Among 13 films with (11-20) faces, one with a surface energy of 0.520 J/m², within 0.100 J/m², is sought. Calculations with PBEsol in VASP are run one candidate at a time.

Earlier calculations give the mean nearest-neighbour distance of each candidate. The table lists these values.

```
candidate          crystal structure   film  mean nearest-neighbour distance (Å)
InCuO2(11-20)                   R-3m  8.3 Å                                1.896
LaAlO3(11-20)                   R-3c  5.4 Å                                1.941
Si3SnC4(11-20)                  P3m1  4.8 Å                                1.853
CoRh(11-20)                  WC type  6.5 Å                                2.447
CaZrNi2Sb2(11-20)                R3m  4.3 Å                                2.485
SrCa4S5(11-20)                  R-3m  4.0 Å                                2.651
MgZnCd3Te5(11-20)                R3m  6.8 Å                                2.713
TaWN2(11-20)                   P-6m2  8.7 Å                                2.112
ZrTaC2(11-20)                   R-3m  6.4 Å                                2.117
Al2NiCuPt(11-20)                P3m1  8.1 Å                                2.430
ZnCdTeSe(11-20)                  R3m  8.6 Å                                2.504
Sn2TeSe(11-20)                  R-3m  4.3 Å                                2.794
ZnSiSbAs(11-20)                  R3m  8.2 Å                                2.398
```

We choose candidates using a trend in earlier results for films with (11-20) faces. In these, the surface energy is mostly lower when the mean nearest-neighbour distance is larger.

We start with TaWN2(11-20), which gives 2.418 J/m². Since the value is too high, we move to a larger mean nearest-neighbour distance. The candidate is SrCa4S5(11-20) (2.651 Å), which gives 0.809 J/m². Joining the last two results by a straight line points to a mean nearest-neighbour distance near 2.748 Å. MgZnCd3Te5(11-20) is nearest among those left, with 2.713 Å, and gives 0.306 J/m². The search ends without a match. From the results so far and the search rule, the wanted crystal should have a mean nearest-neighbour distance between 2.651 Å and 2.713 Å. No untried candidate lies in that range. The closest result was that of MgZnCd3Te5(11-20), at 0.306 J/m².